Among 13 crystals of space group Pmm2, I looked for one with a minimum direct gap of 2.6 eV to within 0.1 eV. The calculations were done with r2SCAN in VASP, one candidate at a time.

From earlier calculations, the mean nearest-neighbour distance of each candidate is already known. Here they are:

<table>
<tr><th>candidate</th><th>mean nearest-neighbour distance (Å)</th></tr>
<tr><td>W3MoO12</td><td>1.82</td></tr>
<tr><td>YSc2InN4</td><td>2.28</td></tr>
<tr><td>GaInAsP</td><td>2.46</td></tr>
<tr><td>Ta2O5</td><td>1.94</td></tr>
<tr><td>RbYTeO</td><td>2.56</td></tr>
<tr><td>KScHf2O6</td><td>2.06</td></tr>
<tr><td>Sr2TaBiO6</td><td>2.10</td></tr>
<tr><td>Zn3HgSe2S2</td><td>2.41</td></tr>
<tr><td>Al5Sb3Te3</td><td>2.63</td></tr>
<tr><td>Si7Ge</td><td>2.36</td></tr>
<tr><td>In3AsP2</td><td>2.57</td></tr>
<tr><td>AlGa3Sb3P</td><td>2.56</td></tr>
<tr><td>BaHf2PbO6</td><td>2.19</td></tr>
</table>

What helps here is that, for crystals of space group Pmm2, earlier results show a larger mean nearest-neighbour distance mostly going with a smaller minimum direct gap. I picked candidates on that basis.

1. The first candidate was KScHf2O6, with a minimum direct gap of 4.4 eV.
2. The value is too high, so the next choice was Zn3HgSe2S2, whose mean nearest-neighbour distance is larger at 2.41 Å. It came out at 1.1 eV.
3. The linear estimate from the last two results is a mean nearest-neighbour distance of about 2.25 Å. The remaining candidate nearest to that is YSc2InN4, at 2.28 Å, and it gave 1.2 eV.
4. The result lies below the target. The next candidate was Sr2TaBiO6, with a smaller mean nearest-neighbour distance of 2.10 Å, and it gave 2.5 eV.

That matches the target of 2.6 eV within the tolerance, so this is the crystal I was looking for. It took four runs to find it.